To find a crystal among 9 crystals that contain sulfur whose mean nearest-neighbour distance is 2.33 Å, within 0.02 Å, we run rev-vdW-DF2 calculations in VASP for one candidate at a time.

The candidates and their known mean atomic mass are these:

| candidate | structure | mean atomic mass (u) |
|---|---|---|
| AlGe2BiS5 | P3m1 | 60.17 |
| NbSn3S8 | Pm | 58.79 |
| SiSn2S4 | P2_1/c | 56.25 |
| Pt3ReSe7S | P3m1 | 113.03 |
| Bi5SbTe2S7 | Cm | 109.75 |
| Cr4S3I4O | Pmm2 | 68.98 |
| Sn4Te2Se3SO2 | Pm | 85.92 |
| Mg2Hg2Te2SeS | P4mm | 102.00 |
| Hf2TeSeS2 | P2/m | 104.61 |

Earlier results help here. Among crystals that contain sulfur, those whose mean atomic mass is higher mostly have a mean nearest-neighbour distance that is larger, and this guides the choice.

1. We begin with SiSn2S4, which gives 2.30 Å.
2. This is too low, so we turn to a crystal with a higher mean atomic mass: AlGe2BiS5, with 60.17 u. It gives 2.61 Å.
3. Being above the target, this points to a lower mean atomic mass, so we try NbSn3S8 at 58.79 u. It yields 2.53 Å.

Here the search comes to an end without success. According to the guiding rule and the values computed so far, the wanted crystal should have a mean atomic mass from 56.25 u to 58.79 u, but no untried candidate lies in that range. The nearest result was that of SiSn2S4, 2.30 Å.